### Crystals that contain phosphorus with a chosen volume per atom

The task is to find, among 13 crystals that contain phosphorus, one with a volume per atom of 16.0 Å³, within 0.5 Å³. Candidates are calculated one by one with PBEsol in VASP. The table gives the mean atomic mass, known for all candidates.

| candidate | structure | mean atomic mass (u) |
|---|---|---|
| LiZnPTe2Se2 | C2 | 73.8 |
| YAl3P2N2 | Cm | 32.5 |
| Ga3In3Sb2AsP3 | Cm | 80.4 |
| Al2Ga4AsP5 | P1 | 46.9 |
| Ga2AsP | P-4m2 | 61.3 |
| Cd2GeSnP4 | Aem2 | 67.5 |
| Nb4AsP3 | Fdd2 | 67.4 |
| P2SO2 | I4/mmm | 25.2 |
| GaIn3P4 | P-43m | 67.3 |
| Sr2Pd4BiAsP2 | Amm2 | 94.7 |
| BaCdPF | P4/nmm | 74.9 |
| Mn3NiP | P4/mmm | 50.9 |
| Al4InP4N | R3m | 36.1 |

The choice rests on earlier results for crystals that contain phosphorus. In these, the mean atomic mass and the volume per atom mostly rise together. LiZnPTe2Se2 is calculated first. It gives 27.1 Å³. Too high. Next comes a crystal with a lower mean atomic mass, P2SO2 (25.2 u). Result: 11.4 Å³. The last two results define a straight line. It meets the target near a mean atomic mass of 39.4 u. Closest left: Al4InP4N, at 36.1 u, giving 19.2 Å³. A straight line through the last two results puts the target at a mean atomic mass of about 31.6 u. Of the candidates left, YAl3P2N2 comes nearest, at 32.5 u. It gives 16.2 Å³. This is the crystal that was sought.